In this exercise we ask at which biaxial strain in the (010) plane the volume per atom of ZrTiPb2O6 (Pmm2) reaches 13.336 Å³, within 0.010 Å³. We answer the question with LDA calculations in CP2K 2026.2. For this task, the runs have been set up at 0, +0.5, +1 and +1.5 % and at no other settings.

Our first run is at 0 %, and it comes out at 13.171 Å³. Our current result is too low, and we know that stretching a crystal usually gives it more volume. This tells us which side of the range to search, and the next run, with +0.5 %, gives 13.255 Å³. If we draw a straight line through the two most recent results, it meets the target near +0.98 %. We therefore run at +1 %, the closest setting we can use, and get 13.341 Å³. This result is within the tolerance, which completes the search.